We searched among 12 films that contain silicon for one with a work function of 4.62 eV, within 0.04 eV, calculating the work function of one candidate at a time with PBEsol in the unnamed code. The mean nearest-neighbour distance of each candidate was already known from earlier calculations and is listed below.

| candidate | crystal structure | film | mean nearest-neighbour distance (Å) |
|---|---|---|---|
| Nb3W2Si5C10(11-20) | – | 8 Å, W at the surface | 1.897 |
| HfNiSi2(100) | Pmn2_1 | 3.8 Å | 2.385 |
| Si4C(010) | C2/m | 3.5 Å | 1.922 |
| NbW2SiGe5(010) | Cm | 4.7 Å | 2.601 |
| CoNiSiGe(010) | P2_1/m | 9.7 Å | 2.252 |
| Ru2SiGe(100) | P2_1 | 4.8 Å | 2.415 |
| Hf3TiTa2Si4(100) | – | 14 Å, Ti at the surface | 2.546 |
| ThRhSi3(100) | I4mm | 6.4 Å | 2.489 |
| Sc2Pt3Si2(010) | Pbam | 13.0 Å | 2.523 |
| SiC2(11-20) | P3m1 | 7.3 Å | 1.663 |
| TaW2Si6(100) | C2/m | 15.8 Å | 2.578 |
| Ta7Si2C5(11-20) | – | 11 Å, Si at the surface | 2.269 |

Earlier data on films that contain silicon showed a larger mean nearest-neighbour distance mostly paired with a smaller work function. The next candidate was chosen with this in mind. For the first candidate, ThRhSi3(100), the calculation gave 3.96 eV. Since the value was below the target, the search moved to a smaller mean nearest-neighbour distance with Si4C(010), at 1.922 Å, which gave 4.60 eV. The value was close enough to 4.62 eV, and the search stopped with this crystal.